I looked among 11 crystals of the CsCl type for a maximum zone-centre phonon frequency without LO shift of 155.95 cm⁻¹, within 7.00 cm⁻¹. The maximum zone-centre phonon frequency without LO shift was calculated for one candidate after another, with MACE-MPA-0 in MACE 0.3.16. I already had the mean atomic mass for each candidate, as given below.

| candidate | mean atomic mass (u) |
|---|---|
| OsSi | 109.16 |
| FePd | 81.13 |
| HfCu | 121.02 |
| HfOs | 184.36 |
| GdCd | 134.83 |
| ReW | 185.03 |
| FePt | 125.46 |
| LiPd | 56.68 |
| KBr | 59.50 |
| AlNi | 42.84 |
| GdZn | 111.31 |

For crystals of the CsCl type, earlier results indicate that a higher mean atomic mass mostly goes with a smaller value of maximum zone-centre phonon frequency without LO shift, and I chose the candidates with this in mind. My first calculation was for ReW. The result is 97.25 cm⁻¹. The result lies below the target, so the next candidate was FePt, with a lower mean atomic mass of 125.46 u. Its result is 153.50 cm⁻¹. This crystal is the one I was looking for.